## YMn6Sn6 (P6/mmm): choosing the share of Sn replaced by Ge to reach a given maximum atomic spin moment

I searched for the share of Sn replaced by Ge at which the calculated maximum atomic spin moment of YMn6Sn6 (P6/mmm) equals 2.12 μB within 0.01 μB. All runs used PBE in VASP. I could run the calculations only at the following settings: 0, 16.7, 66.7, 83.3 and 100 %.

The starting point was 0 %, where the value came out as 2.35 μB. Since the first result, taken at the outermost setting, was too high, only one direction was left to explore. The next run used 16.7 % and returned 2.31 μB. A linear estimate from the last two results puts the target near 96 %. I used the closest available setting, 100 %, which gave 2.09 μB. From a straight line through the previous two runs, I estimated about 89 %. The nearest setting available was 83.3 %, where the value came out as 2.12 μB. This falls within the tolerance, and the search was complete.

The complete sequence of runs is given below.

| share replaced (%) | max. spin moment of an atom (μB) |
|---|---|
| 0 | 2.35 |
| 16.7 | 2.31 |
| 100 | 2.09 |
| 83.3 | 2.12 |